The question was which of 11 mercury vacancies would reach a defect formation energy of 1.681 eV, to within 0.040 eV. To answer it, the defect formation energy was calculated for one candidate after another with PET-OMat-S+D3(BJ), using UPET 0.3.1.

Earlier calculations had given the outward shift of the neighbours for each candidate, as shown in the following table.

| candidate | crystal structure | defect | mean outward shift of neighbours (Å) |
|---|---|---|---|
| MgZnHg3Te5 | Imm2 | Hg vacancy (site 1 of 3), cell of 29 atoms | -0.36 |
| Cd3HgTe4 | Pm | Hg vacancy, cell of 31 atoms | -0.38 |
| Zn3Hg3TeSe5 | P3m1 | Hg vacancy (next to 1 Se and 3 Te), cell of 35 atoms | -0.46 |
| AgHgAsS3 | Cc | Hg vacancy, cell of 35 atoms | -0.11 |
| CdHg3Te4 | P-43m | Hg vacancy, cell of 31 atoms | -0.40 |
| CdHgTeS | P3m1 | Hg vacancy, cell of 35 atoms | -0.15 |
| CuAgHgSnTe4 | I-4 | Hg vacancy, cell of 31 atoms | -0.33 |
| TiHg4GeSe8 | C2 | Hg vacancy (site 2 of 3), cell of 27 atoms | -0.35 |
| ZnCdHgSe3 | Imm2 | Hg vacancy, cell of 29 atoms | -0.36 |
| CdHg2S3 | P3m1 | Hg vacancy (site 1 of 2), cell of 23 atoms | -0.19 |
| LiHgP | R3m | Hg vacancy, +3% biaxial strain in the (111) plane, cell of 23 atoms | 0.00 |

Earlier results showed a trend for mercury vacancies: those with a larger outward shift of the neighbours mostly had a higher defect formation energy. This guided which candidate was tried.

For the first candidate, the Hg vacancy in CdHgTeS, the defect formation energy was 1.607 eV. Because the result was too low, the search turned to a larger outward shift of the neighbours. The Hg vacancy in AgHgAsS3, with an outward shift of the neighbours of -0.11 Å, gave 1.500 eV. The result for the Hg vacancy in AgHgAsS3 moved away from the target, against the rule of thumb, which showed that the outward shift of the neighbours was not all that mattered. The search continued. Since the result was below the target, I moved to a larger outward shift of the neighbours and took the Hg vacancy in LiHgP (0.00 Å). This gave 1.704 eV. This matched the target of 1.681 eV, and the search was stopped.